### Searching crystals of 5 elements for a chosen band gap

Which of 9 crystals of 5 elements has a band gap of 0.550 eV, within 0.100 eV? We answer this by calculating the band gap with HSE06 in VASP, one candidate after the other. The crystal structures were relaxed beforehand with PBEsol, a different method from the one used for these values. We already have the mean atomic mass for all candidates, as listed here.

```
candidate       structure  mean atomic mass (u)
NaLi2AgH8N4            C2                 13.05
Ba2SrCdSiGe4           Cm                 88.14
In8CdHgSb8Se2          Cm                118.18
CsRbKCrF6           F-43m                 42.35
YSc4AlIn2N8            Pm                 39.84
Ba2MnCu2Se2O2      I4/mmm                 71.85
Al2Ga2In4SbAs7       Amm2                 81.18
Mg8Hg4TeSe4S7        P3m1                 69.36
ScInCu2W4O16           C2                 53.26
```

To choose the next candidate, the workflow relies on earlier results for crystals of 5 elements: in these, a higher mean atomic mass mostly comes with a smaller band gap.

For the first candidate, NaLi2AgH8N4, the calculation gives 3.596 eV.

Too high, so we choose a higher mean atomic mass. The next candidate is ScInCu2W4O16 (53.26 u), which gives 1.675 eV.

A linear estimate based on the last two results points to a mean atomic mass of about 76.81 u. The nearest candidate still available is Al2Ga2In4SbAs7, with 81.18 u. It gives 0.918 eV.

From a straight line through the last two points, the target should lie near a mean atomic mass of 94.75 u. Among the remaining candidates, Ba2SrCdSiGe4 (88.14 u) is closest, and it yields 0.000 eV.

After four runs, the workflow stops without finding a suitable crystal. The earlier results and the search rule point to a mean atomic mass between 81.18 u and 88.14 u. No candidate left to try lies in that interval, and the nearest value we obtained was 0.918 eV, for Al2Ga2In4SbAs7.